The aim is to find the biaxial strain in the (001) plane at which ZnCdSnO4 (Pmma) has an in-plane stress of -3.0 GPa, to within 0.3 GPa. Each run uses SevenNet-0 in SevenNet 0.13.0. No setting other than -1.6, -0.8, +0.8 and +1.6 % is available for a run.

At +1.6 %, the starting point, the result is 2.6 GPa.

The current result is too high, and more stretching needs more tensile stress. This points to +0.8 % as the next setting. The run there gives 1.3 GPa.

By a linear estimate from the two most recent runs, the target lies at about -1.85 %. At -1.6 %, the nearest available setting, the result is -2.8 GPa.

This is within the tolerance, and the search ends.